### Reaching a chosen density in HfMoN2 (P-3m1) by adjusting biaxial strain in the (0001) plane

Calculations with PET-OMat-S in UPET are used to determine the biaxial strain in the (0001) plane at which the density of HfMoN2 (P-3m1) comes to 11.248 g/cm³, within a tolerance of 0.040 g/cm³. A run is possible at each of -3, -1.5, 0, +1.5 and +3 %, and these are the only settings we can use.

A first calculation at +1.5 % returns 11.164 g/cm³.

The result up to this point is too low. It is known that stretching a crystal usually lowers its density, so the setting has to be shifted accordingly, and with 0 % the calculation gives 11.372 g/cm³.

In the end, no setting qualifies. The target of 11.248 g/cm³ falls between the results for the adjacent settings 0 % and +1.5 %, and both lie outside the tolerance. The closest result belongs to +1.5 %, namely 11.164 g/cm³, and linear interpolation between the two indicates that the target would be met at about +0.9 %.